The task: among 11 films with (11-20) faces, find one with an ionisation energy of 5.224 eV, give or take 0.050 eV. Each candidate is calculated separately with PBEsol, using VASP 6.6.1. For each candidate, the band gap is known from earlier calculations and is shown in the table.

| candidate | crystal structure | film | band gap (eV) |
|---|---|---|---|
| Mg2Zn2SeS3(11-20) | P3m1 | 3.9 Å | 2.900 |
| GaIn3P4(11-20) | R3m | 10.2 Å | 0.986 |
| YAl2InN4(11-20) | R3m | 7.8 Å | 0.812 |
| AlCuO2(11-20) | P6_3/mmc | 5.7 Å | 1.571 |
| Al2SbP(11-20) | P3m1 | 6.1 Å | 0.457 |
| AlInAs2(11-20) | P3m1 | 4.1 Å | 1.858 |
| BaHfS3(11-20) | P3m1 | 4.4 Å | 2.761 |
| Al2AsP(11-20) | P3m1 | 15.7 Å | 1.497 |
| ZnCdTeSe(11-20) | R3m | 6.5 Å | 1.541 |
| GeSnTe2(11-20) | C2/m | 4.3 Å | 0.460 |
| InN(11-20) | wurtzite | 5.3 Å | 0.409 |

For films with (11-20) faces, earlier results show the band gap and the ionisation energy mostly rising together, so a larger band gap suggests a higher ionisation energy. That guides our choice.

1. Starting with Al2AsP(11-20), we get 5.426 eV.
2. Too high a result points to a smaller band gap, and GaIn3P4(11-20), at 0.986 eV, is calculated next, yielding 5.216 eV.

This crystal fits the target, and the search is done.